### Picking one of the crystals of space group I-42m by its formation energy

Using r2SCAN in VASP 6.6.1, the formation energy of 10 crystals of space group I-42m is calculated one at a time until one comes to -0.4645 eV/atom, within 0.1000 eV/atom. Earlier calculations give the volume per atom for every candidate, as follows:

```
candidate   volume per atom (Å³)
CdAg2SnS4                  24.56
ZrAl2PbO6                  10.35
InCd2CuS4                  23.27
LaLuY2O6                   14.72
HfAl2PbO6                  10.29
Na2CaSiO4                  12.48
SrAl2PbO6                  10.60
BaCaHf2O6                  13.62
TiCu2HgTe4                 28.96
Hf2InAgO6                  12.56
```

In earlier results for crystals of space group I-42m, the ones with a larger volume per atom were mostly also the ones with a higher formation energy, and that guided the order of the search. Starting with TiCu2HgTe4, the result was -0.3181 eV/atom. Too high, so the search moved to a smaller volume per atom. The next candidate, CdAg2SnS4 with 24.56 Å³, gave -0.4538 eV/atom. With -0.4538 eV/atom, CdAg2SnS4 meets the target of -0.4645 eV/atom. In all, this took two runs.